# Finding the biaxial strain in the (001) plane that gives In3Bi2Sb (Pmm2) a wanted mean nearest-neighbour distance

Question: what biaxial strain in the (001) plane gives In3Bi2Sb (Pmm2) a mean nearest-neighbour distance of 3.0665 Å, within 0.0020 Å? Runs at several settings with PBEsol in VASP answer it. The calculations are limited to -2, -1, 0, +1 and +2 %, and no other settings are possible.

Run 1 is at +1 %. It gives 3.0626 Å. The value so far is too low. Since stretching a crystal usually moves its atoms apart, the next setting should lie on the side that corrects this, so the next run uses +2 %. It gives 3.0721 Å. Settings +1 % and +2 % are neighbours, and their results bracket 3.0665 Å. Neither is close enough. The nearest result comes from +1 % (3.0626 Å). Linear interpolation puts the target near +1.4 %.